Setting the lattice parameter a of AlN (rock salt) by varying the pressure

The aim is the pressure at which AlN (rock salt) has a lattice parameter a of 4.056 Å, to within 0.001 Å. Calculations use SevenNet-l3i5 in SevenNet 0.13.0. Only the settings 0, 1.5, 3 and 6 GPa are available for calculation, and no values in between can be run.

A first run at 6 GPa yields 4.035 Å. It is known that pressure usually shortens the lattice parameters. Because the current value is too low, the next run used 3 GPa and obtained 4.049 Å. By a straight line through the last two runs, the target lies at about 1.5 GPa. Taking the nearest setting, 1.5 GPa, the result is 4.056 Å. Since the result is within the tolerance, the search ends.